## AlGaBN3 (P3m1): setting the volume per atom by adjusting the pressure

You wanted to know what pressure brings the volume per atom of AlGaBN3 (P3m1) to 9.151 Å³, give or take 0.020 Å³. I ran PBE calculations in Quantum ESPRESSO 7.5 to find out. The set-up only allows runs at 0, 4, 8 and 12 GPa, so I can't check any intermediate values.

I started at 0 GPa, which gave 9.481 Å³. Because pressure lowers the volume per atom, a value that is too high tells you which side of the range to search. I therefore went to 4 GPa and got 9.310 Å³. A linear estimate from the last two points puts the target at roughly 7.7 GPa, so the next run was at 8 GPa, the closest available setting, giving 9.153 Å³. That falls within the tolerance, so no further runs were needed.